# Finding the biaxial strain in the (001) plane that gives ScAs (rock salt) a chosen phonon-limited resistivity at 300 K

The question is which biaxial strain in the (001) plane brings the phonon-limited resistivity at 300 K of ScAs (rock salt) to 14.8 μΩ cm, within 0.4 μΩ cm. Calculations with r2SCAN in the unnamed plane-wave code answer it. The set of possible settings is limited to -2.4, -1.2, 0, +1.2 and +2.4 %.

First setting: 0 %. Result: 17.4 μΩ cm. Too high. A probe at −2.4 % is needed to find the direction. It yields 14.7 μΩ cm. This is within the tolerance. The search ends.